Reaching a wanted maximum zone-centre phonon frequency without LO shift in Al2Co (P-3m1) by adjusting the pressure

For Al2Co (P-3m1), we look for the pressure that brings the maximum zone-centre phonon frequency without LO shift to 390.67 cm⁻¹, allowing a deviation of 2.00 cm⁻¹, and we do so by running PBEsol calculations in GPAW. We should keep in mind that runs are possible only at 0, 2, 4 and 8 GPa.

Our first run is made at 0 GPa and returns 350.75 cm⁻¹. A value that is too low at an end of the range tells us which way to go, since settings exist on one side only. The next step is 4 GPa, and this run gives 371.47 cm⁻¹. If we draw a straight line through the last two results, it meets the target at roughly 7.7 GPa. We therefore run at 8 GPa, the closest setting available, and obtain 391.40 cm⁻¹. The run at 8 GPa gives 391.40 cm⁻¹, which meets the target, so we stop here after three runs.

For reference, the runs discussed above are gathered in the following table in the order in which they were made.

```
pressure (GPa)  max. phonon at Γ, no LO shift (cm⁻¹)
0                                             350.75
4                                             371.47
8                                             391.40
```